Finding the share of Sc replaced by La that gives ScAs (rock salt) the right lattice parameter a

The question is which share of Sc replaced by La gives ScAs (rock salt) a lattice parameter a of 6.15 Å, within a tolerance of 0.04 Å. Each step is a calculation with PET-OMAD-S, carried out in UPET. Runs are available at 0, 25, 50, 75 and 100 % and at no other settings.

To begin with, a run at 50 % gives 5.84 Å. That is too low, but a single run does not reveal which way to go, so a second run follows at 0 %. It gives 5.41 Å. A linear estimate from the last two runs points to roughly 86 %, so the next run uses the nearest available setting, 75 %, and yields 6.00 Å. On a linear estimate, the target lies at about 94 %. The nearest setting that can be used is 100 %, and it gives 6.14 Å. This is within the tolerance of the target value, so no further runs are needed.

Gathered in one place, the runs look like this, listed from first to last.

| share replaced (%) | a (Å) |
|---|---|
| 50 | 5.84 |
| 0 | 5.41 |
| 75 | 6.00 |
| 100 | 6.14 |